The question here is at which biaxial strain in the (0001) plane the in-plane stress of AlGaIn2P4 (R3m) reaches -1.063 GPa, within 0.200 GPa. Calculations with GFN1-xTB in tblite 0.8.0 answer it. Since the calculations can only be done at -1.6, -0.8, +0.8 and +1.6 %, the question really comes down to which of these settings gets closest.

The first run, at +1.6 %, gives 1.979 GPa.
The current result is too high, and more stretching needs more tensile stress. Putting those two together, the next setting to try was +0.8 %. It gave 1.018 GPa.
Drawing a straight line through the last two results puts the target at roughly -0.93 %. The closest setting I could use is -0.8 %, and it gives -1.066 GPa.
That is within the tolerance, so the search stops here.